### Search over strain along [001] under uniaxial stress for a target Fermi velocity in TiN (rock salt)

The target is a Fermi velocity of 7.254 ×10⁵ m/s for TiN (rock salt), with a tolerance of 0.004 ×10⁵ m/s. We vary the strain along [001] under uniaxial stress and compute each setting with r2SCAN in VASP 6.6.1. We restrict the calculations to the settings -0.5, 0, +0.5 and +1 %, since the setup admits no others.

At -0.5 %, the first calculation yields 7.274 ×10⁵ m/s. The first run uses the outermost setting and returns a value that is too high, so every remaining candidate lies on one side of it. The next run uses +0.5 % and gives 7.223 ×10⁵ m/s.

Drawing a straight line through the last two results, we expect the target at about -0.11 %. The run at 0 %, the nearest setting, yields 7.255 ×10⁵ m/s. That meets the tolerance, so no further run is needed.